The goal was to find, among 13 crystals that contain aluminium, a crystal with a maximum zone-centre phonon frequency without LO shift of 456.0 cm⁻¹, give or take 20.0 cm⁻¹. Candidates were calculated one by one with PET-OMat-S in UPET. Earlier calculations had already given the mean nearest-neighbour distance of each candidate, as listed below.

```
candidate   structure  mean nearest-neighbour distance (Å)
ScAl2RuO6          R3                               1.9183
TiAlRu6          Pmm2                               2.6316
Al3BSbP3         P3m1                               2.3186
Al5Rh4Ir         P4/m                               2.5957
Al2NiCu          P4mm                               2.4763
LuScAlN3         I4mm                               2.0857
AlGa2As2N       I-4m2                               2.2720
Al4CoNiPt2     P4/mmm                               2.6001
AlGa4BN6         P3m1                               1.8489
Al5Ag3           Amm2                               2.7287
Al5GaInAs7         Cm                               2.4920
NbAl2Ru3         Cmmm                               2.6321
AlAgRhRu        F-43m                               2.6772
```

Earlier results for crystals that contain aluminium showed that those with a larger mean nearest-neighbour distance mostly had a lower maximum zone-centre phonon frequency without LO shift, and this guided the choice.

1. The calculation for ScAl2RuO6, the first candidate, gave 666.5 cm⁻¹.
2. With the result too high, the next pick was AlGa2As2N, whose mean nearest-neighbour distance was larger at 2.2720 Å. It gave 446.0 cm⁻¹.

With that result, the search had found its crystal after two runs.